Which biaxial strain in the (100) plane gives GaPb2SbO6 (P4/mmm) a mean nearest-neighbour distance of 2.0954 Å, within 0.0010 Å? Runs with PBEsol in the unnamed code settle it. Calculations can be done at -2, -1, 0, +1 and +2 % and at no other setting.

The search starts at 0 %, with a result of 2.1070 Å. The value so far is too high. Since stretching a crystal usually moves its atoms apart, the next setting is −2 %. It gives 2.0829 Å. A straight line through the two latest runs points to about −1.0 %. The run at −1 %, closest to it, gives 2.0951 Å. Close enough to the target. Search finished after three runs.